The question was at which strain along [0001] under uniaxial stress BiTeCl (P6_3mc) would have a band gap of 1.164 eV, to within 0.005 eV. Calculations with LDA in FLEUR were used to answer it. The crystal structures used here had been relaxed beforehand with r2SCAN+D3(BJ). Calculations could be done only for the settings -0.75, 0, +0.75 and +1.5 %, and no values between or beyond these were available.

The search began at 0 %, with a result of 1.099 eV.
The value was below the target. Since one run could not show the direction, a second run was made at +0.75 %, which gave 1.131 eV.
The last two runs, joined by a straight line, pointed to about +1.52 %. Since the nearest available setting was +1.5 %, the run was made there. It gave 1.163 eV.
This was within the tolerance of the target, so the search ended.

Every calculation mentioned so far is shown in the table below, listed in the order in which it was run.

| strain (%) | band gap (eV) |
|---|---|
| 0 | 1.099 |
| 0.75 | 1.131 |
| 1.5 | 1.163 |